### Cs2KInI6 (Fm-3m): finding the biaxial strain in the (001) plane that gives the wanted density

Target: a density of 3.86 g/cm³ for Cs2KInI6 (Fm-3m), within 0.02 g/cm³. To get there, the biaxial strain in the (001) plane is changed and each run is calculated in VASP 6.6.1 with r2SCAN. The available settings are -2.4, -1.2, 0, +1.2 and +2.4 %, and no others can be run.

At -2.4 % the result is 4.18 g/cm³. Stretching a crystal usually lowers its density. With the value too high, that points to -1.2 % as the next setting. Result: 4.10 g/cm³. The last two runs, joined by a straight line, put the target near +2.4 %. Next is +2.4 %, the nearest available, with 3.86 g/cm³. That is within the tolerance of the target, so the search stops here.